The aim is to find the biaxial strain in the (0001) plane for which Si5SnC6 (P3m1) has a volume per atom of 11.103 Å³, with a tolerance of 0.020 Å³. Each run is a calculation with PBE in VASP 6.6.1. Keep in mind that runs exist for -2.4, -1.6, -0.8 and 0 % only.

We start at 0 %, which gives 11.415 Å³.

At this point the result is too high. It is known that stretching a crystal usually gives it more volume. The search therefore continues with −0.8 %, and the value becomes 11.254 Å³.

Drawing a straight line through the last two results, we expect the target at about −1.55 %. The run at −1.6 %, the nearest setting we can use, gives 11.093 Å³.

Since this is within the tolerance, the search is complete.